**Finding a wanted volume per atom among crystals that contain vanadium**

Among 13 crystals that contain vanadium, I wanted to find one with a volume per atom of 11.8 Å³, allowing 0.3 Å³. Rather than calculating all of them, I computed the volume per atom with PBEsol in Quantum ESPRESSO for one candidate after another. The table below gives the mean atomic mass of every candidate, which was known before the search began.

| candidate | mean atomic mass (u) |
|---|---|
| VGaGe2 (R3m) | 66.5 |
| Hf3V2N5 (Immm) | 70.7 |
| TaVO5 (Cm) | 44.6 |
| TiVCrN3 (P-3m1) | 32.1 |
| V2ZnO6 (C2/m) | 29.3 |
| VBO4 (Cmmm) | 21.0 |
| VSi (Amm2) | 39.5 |
| NbVN2 (Pmm2) | 43.0 |
| TiV3Mo8 (P-4m2) | 80.7 |
| YVO4 (I4_1/amd) | 34.0 |
| VO2 (P2_1/c) | 27.6 |
| VCoSi (Pnma) | 46.0 |
| TiVC (R3m) | 36.9 |

To choose among the candidates, I rely on a trend seen in earlier results for crystals that contain vanadium: where the mean atomic mass is higher, the volume per atom is mostly larger as well. A first calculation, for V2ZnO6, gives 10.8 Å³. This is too low, so I turned to a crystal with a higher mean atomic mass: TiVC, whose mean atomic mass is 36.9 u. It gives 11.7 Å³. This is the crystal I was looking for, so the search ends here, after two runs.